# Target electron affinity within films that contain silicon

The target is an electron affinity of 2.616 eV, within 0.080 eV. The candidates are 9 films that contain silicon. One candidate at a time is calculated with PBEsol in GPAW 26.7.0.

The following table shows the band gap for each candidate. The values come from earlier calculations.

| candidate | crystal structure | film | band gap (eV) |
|---|---|---|---|
| SiGe5(010) | Imm2 | 6.0 Å, H-capped | 1.283 |
| SiGe(010) | Cm | 7.9 Å, H-capped | 1.059 |
| Si3GeO8(010) | Immm | 9.0 Å | 3.031 |
| Al2Si2O7(001) | C2/c | 4.4 Å | 3.841 |
| SiGe5C2(11-20) | P3m1 | 7.2 Å | 0.334 |
| MgSiN2(100) | Pna2_1 | 7.9 Å | 2.233 |
| SiC(11-20) | wurtzite | 10.8 Å, H-capped | 2.626 |
| Si2Ge2SnC(11-20) | P3m1 | 3.8 Å | 0.566 |
| Si3GeSn2(100) | I-4m2 | 8.3 Å, H-capped | 0.826 |

For films that contain silicon, the band gap and the electron affinity tend to move in opposite directions. A larger band gap usually means a smaller electron affinity. The search uses this pattern.

1. First, SiGe(010) is calculated. It gives 3.500 eV.
2. This is above the target. The next candidate should have a larger band gap. The choice is MgSiN2(100) (2.233 eV), which gives 2.627 eV.

With this result the search is complete after two runs. This crystal is the answer.